We search among 9 crystals of space group Pm-3m for one whose volume per atom equals 13.5 Å³ to within 0.4 Å³. Each candidate is calculated in turn, using PBEsol+D3(BJ) in VASP.

Below, the candidates are listed together with their mean atomic mass, which is already known.

```
candidate	mean atomic mass (u)
Mn3SnN	59.5
As	74.9
Se	79.0
B	10.8
Ga	69.7
P	31.0
Au	197.0
Sr3SnO	79.5
LaRh3C	91.9
```

Among crystals of space group Pm-3m, a higher mean atomic mass has mostly gone together with a larger volume per atom in earlier results, and the search uses this to decide which candidate to try.

1. The first candidate is Ga, and its volume per atom comes out as 17.9 Å³.
2. Because the last value is too high, the next candidate should have a lower mean atomic mass. P, at 31.0 u, is chosen and yields 13.7 Å³.

This crystal is therefore the one the search was looking for.